Sought is the share of Zn replaced by Mg at which Zn2CdHgSe4 (Pmm2) has a lattice parameter a of 4.280 Å, within 0.007 Å. Calculations with PBE in the unnamed code are used. Calculations can be carried out only at 0, 25, 50, 75 and 100 %.

At 25 %, a value of 4.241 Å is obtained. This is too low, and the direction is not yet known, so a second run is made at 50 %. It gives 4.278 Å. This result lies within the tolerance of the target value, so no further runs were made.